I looked for the biaxial strain in the (100) plane that brings the band gap of SnPb2O4 (P4_2/mbc) to 2.063 eV, within 0.006 eV, using PBE in VASP and trying one setting after another. I should add that I can only run the calculations at -2.4, -1.2, 0, +1.2 and +2.4 % and at nothing in between.

I started at −2.4 % and got 2.163 eV. Since the starting run sat at the extreme end of the range and its result was already too high, the search could only move the other way. I tried 0 % next and got 2.067 eV. Since this lies within the tolerance, the search was complete after two runs.